The question is at which strain along [1-100] under uniaxial stress the volume per atom of MgSiO3 (R-3) reaches 8.618 Å³, within 0.010 Å³. We answer it with HSE06 calculations in VASP. Only the settings -4.5, -3, -1.5 and 0 % can be used here, so any value in between has to be judged from these runs.

A first calculation at -1.5 % returns 8.660 Å³. At this point the result is too high. It is known that stretching a crystal usually gives it more volume. Following that, the next run uses -3 %, and the value there is 8.594 Å³. This search finds no acceptable setting. The results for the adjacent settings -3 % and -1.5 % lie on either side of 8.618 Å³, and both fall outside the tolerance. -3 % is closer, with 8.594 Å³. By linear interpolation, the target corresponds to roughly -2.5 %.